Here the task is to find which pressure gives ZnAu2GeS4 (I-42m) a mean nearest-neighbour distance of 2.299 Å, within 0.002 Å, and SevenNet-l3i5+D3(BJ) calculations in SevenNet do the work. Keep in mind, though, that runs are possible at 0, 1.5, 3, 4.5 and 6 GPa and nowhere in between.

The first run is at 0 GPa, and it comes out at 2.346 Å. What we have so far is too high. Physics helps here: pressure usually brings the atoms closer together. Following that, the next setting is 1.5 GPa, and it gives 2.334 Å. Drawing a straight line through the last two points puts the target near 5.9 GPa, so we go to 6 GPa, the closest available setting, and get 2.300 Å. So we have hit the target of 2.299 Å within the tolerance, and it took three runs in total.